Screening crystals of space group Cm for a target band gap

We are looking for a crystal among 12 crystals of space group Cm whose band gap is 3.03 eV, to within 0.20 eV. Each candidate is calculated with HSE06 in the unnamed plane-wave code, one after the other. Before these calculations, the structures had already been relaxed with PBE. Below is the mean atomic mass of each candidate, which is available before any of the new calculations.

| candidate | mean atomic mass (u) |
|---|---|
| In8SbN7 | 71.1 |
| LaScTa2S8 | 66.9 |
| YSc2Al3N6 | 28.7 |
| SiC11 | 13.4 |
| Zn2CdO3 | 48.5 |
| CrW2N3 | 76.9 |
| Al4SbAs2P | 51.3 |
| LaScTa2Se8 | 98.1 |
| LaScTa2O8 | 56.1 |
| Zn3Cd4HgSe8 | 92.4 |
| GaInAsP | 72.6 |
| MnAlGaFeF10 | 28.4 |

Among crystals of space group Cm, a higher mean atomic mass has mostly gone together with a smaller band gap in earlier results. That trend helps decide which candidate to try next.

A first run for GaInAsP yields 0.83 eV.

The result is below the target, which points to a crystal with a lower mean atomic mass. Next is YSc2Al3N6 (28.7 u), giving 2.07 eV.

The target lies higher, so we went to a crystal with a lower mean atomic mass: SiC11, at 13.4 u, which gives 3.14 eV.

This crystal meets the target within the tolerance, so no further candidates were needed after three runs.